**Screening crystals of space group Pmm2 that contain tin by bulk modulus**

The aim is a crystal with a bulk modulus of 100.14 GPa, within 6.00 GPa, chosen from 12 crystals of space group Pmm2 that contain tin. Candidates are calculated one by one with MACE-MPA-0 in MACE 0.3.16.

Here is the mean nearest-neighbour distance of each candidate, as found in earlier calculations.

| candidate | mean nearest-neighbour distance (Å) |
|---|---|
| Co3Ag3Sn2 | 2.6520 |
| ZrHfSiSnO8 | 1.8580 |
| Ca2TiSnO6 | 2.0269 |
| BaTi2SnO6 | 2.0006 |
| CuAg5Sn2 | 2.9218 |
| Cu3Ag3Sn2 | 2.7829 |
| Co2AgSn | 2.6340 |
| Si2Ge3SnPbC | 2.2404 |
| Hf3Si2GeSn2O16 | 1.9008 |
| BaZr2SnO6 | 2.1877 |
| Zn2Cd2GeSnO8 | 2.0186 |
| Ni2CuSn | 2.6108 |

Earlier results tell me that, for crystals of space group Pmm2 that contain tin, the bulk modulus mostly goes down when the mean nearest-neighbour distance goes up. This guides which candidate I try next.

I start with Ni2CuSn, whose bulk modulus comes out at 142.03 GPa. Since the value lies above the target, I choose a crystal with a larger mean nearest-neighbour distance. This is CuAg5Sn2 (2.9218 Å), which gives 68.18 GPa. A linear estimate from the last two runs gives a mean nearest-neighbour distance of about 2.7872 Å. The closest candidate still available is Cu3Ag3Sn2, at 2.7829 Å, and it comes out at 79.37 GPa. A straight line through the last two results puts the target at a mean nearest-neighbour distance of about 2.5251 Å. Of the crystals left, Co2AgSn comes nearest, at 2.6340 Å, and it gives 97.62 GPa. That meets the target 100.14 GPa within the tolerance, so the search ends with this crystal.